The question here is at which share of Ge replaced by C the volume per atom of SiGe (Pm) reaches 12.2 Å³, within 0.4 Å³. We answer it with PBE calculations in GPAW. We can run the calculation at 0, 12.5, 50, 87.5 and 100 %, and at no other setting.

A first run at 100 % yields 11.0 Å³. Since the first run, at the very edge of the range, fell short of the target, the search could only move one way. The run at 50 % followed and returned 15.7 Å³. Drawing a straight line through the last two results, we expect the target at about 87 %. The nearest setting we can use is 87.5 %, and it gives 12.1 Å³. This is within the tolerance, so the search ends here.